The pressure at which CdO (rock salt) reaches a given density

The runs below search for the pressure that gives CdO (rock salt) a density of 8.41 g/cm³, allowing 0.02 g/cm³ either way. They were done with r2SCAN in VASP. Calculations exist at 0, 2, 4, 6 and 8 GPa. Settings in between were not run.

A first run is made at 0 GPa. It gives 8.10 g/cm³. We know that pressure raises the density. With the value so far too low, the next run is placed at 2 GPa. It gives 8.20 g/cm³. Following a straight line through the two most recent runs, the target would be met at roughly 6.2 GPa. At 6 GPa, the nearest setting, the result is 8.40 g/cm³. That lies close enough to the target of 8.41 g/cm³, so no further runs are needed.

For reference, every run mentioned so far is collected in the following table in the order it was carried out.

| pressure (GPa) | density (g/cm³) |
|---|---|
| 0 | 8.10 |
| 2 | 8.20 |
| 6 | 8.40 |